Our task is to find, among 11 films that contain aluminium, a crystal with an ionisation energy of 6.293 eV, within 0.030 eV. Each candidate gets its own PBE calculation in VASP. Earlier calculations tell us the band gap of all the candidates. Let us write them down.

| candidate | crystal structure | film | band gap (eV) |
|---|---|---|---|
| AlGa2N3(11-20) | P3m1 | 6.4 Å | 1.77 |
| AlInCu2Se4(11-20) | P-3m1 | 9.9 Å | 0.57 |
| ScAlIn2N4(11-20) | – | 7 Å, Al at the surface | 1.34 |
| Al2Ga3As4P(11-20) | R3m | 6.0 Å | 0.39 |
| Al2GaSbAs2(010) | – | 12 Å, Sb at the surface | 0.58 |
| AlAs(11-20) | wurtzite | 4.0 Å | 2.01 |
| LiAlO2(001) | P4_12_12 | 7.9 Å | 3.73 |
| Al2BAs3(11-20) | P3m1 | 3.8 Å | 1.58 |
| Al2GaAs3(010) | Imm2 | 12.2 Å | 1.07 |
| AlInSbAs(11-20) | R3m | 6.6 Å | 0.36 |
| Al4GaSb4As(010) | Cm | 4.3 Å | 1.46 |

We lean on a trend from earlier results. In films that contain aluminium, the ones with a larger band gap mostly show a higher ionisation energy, and that tells us where to look. We start with AlInCu2Se4(11-20), and its ionisation energy comes out at 5.487 eV. Too low. We move to a larger band gap and take AlAs(11-20), whose band gap is 2.01 eV. It gives 5.697 eV. The result is below the target, so we go for a larger band gap. With LiAlO2(001), at 3.73 eV, we get 6.282 eV. That matches what we want, so this crystal is our answer.